### Screening crystals of the NiAs type by density of states near the Fermi level

Among 11 crystals of the NiAs type, we look for a density of states near the Fermi level of 0.51 states/eV per atom, with a tolerance of 0.01 states/eV per atom. The density of states near the Fermi level is calculated with WC in Elk, one crystal after another. Structure relaxation had been done separately, with PBEsol. Each candidate's mean atomic mass is available in advance, as listed below.

| candidate | mean atomic mass (u) |
|---|---|
| AlAg | 67.4 |
| PtPb | 201.1 |
| CoB | 34.9 |
| CrTe | 89.8 |
| AlP | 29.0 |
| MoN | 55.0 |
| AuSn | 157.8 |
| InSn | 116.8 |
| MnTe | 91.3 |
| SiC | 20.0 |
| GeSn | 95.7 |

Among crystals of the NiAs type, a higher mean atomic mass has in earlier results mostly gone with a higher density of states near the Fermi level, and we use this to pick the next candidate. For AlP, the first candidate, the density of states near the Fermi level is 0.17 states/eV per atom. We need a higher value, so we choose InSn with its higher mean atomic mass of 116.8 u. It gives 0.53 states/eV per atom. From the last two results, a linear estimate suggests a mean atomic mass of about 111.9 u. We take GeSn, the nearest remaining crystal at 95.7 u, and get 0.51 states/eV per atom. So this is the crystal that matches the target of 0.51 states/eV per atom, and the search ends.